### Screening crystals of space group P-4m2 for a target density

Which of 9 crystals of space group P-4m2 has a density of 9.20 g/cm³, within 0.20 g/cm³? We calculate the density one candidate at a time with MACE-MPA-0 in MACE. The table below gives the known mean atomic mass of every candidate.

```
candidate	mean atomic mass (u)
HfSnS4	70.91
FeCo2Ni4Pd	64.36
SiSnC2	42.70
KNa3Al2In2	48.96
Ca2FeMoBi4	133.48
Hf3SiO8	57.63
Mg2TeSe	63.80
AlIn2AuSb4	117.58
GaAu2Sn2Sb	137.14
```

We are guided by a trend from earlier results for crystals of space group P-4m2: a higher mean atomic mass mostly comes with a higher density. We start with SiSnC2, which gives 5.34 g/cm³. The value is too low, and AlIn2AuSb4, having a higher mean atomic mass of 117.58 u, is therefore examined. It gives 5.94 g/cm³. Since the value falls short, we try GaAu2Sn2Sb, whose mean atomic mass is higher at 137.14 u. It gives 9.12 g/cm³. With this result the crystal meets the target of 9.20 g/cm³, and we stop after three runs.